Search over pressure for the volume per atom of KFe2S6 (Fd-3m)

KFe2S6 (Fd-3m), volume per atom. Want 19.47 Å³, within 0.10 Å³. Will scan pressure. MACE-MPA-0 calculations in MACE. We can compute at 0, 2, 4 and 8 GPa and at no other settings.

Initial setting 0 GPa. Got 20.14 Å³.

Value too high at this point. Pressure lowers the volume per atom, so we try 4 GPa next. The run gives 18.86 Å³.

By a straight line through the last two points, the target lies at about 2.1 GPa. The run at 2 GPa, the closest setting available, gives 19.41 Å³.

This meets the target of 19.47 Å³. Done after three runs.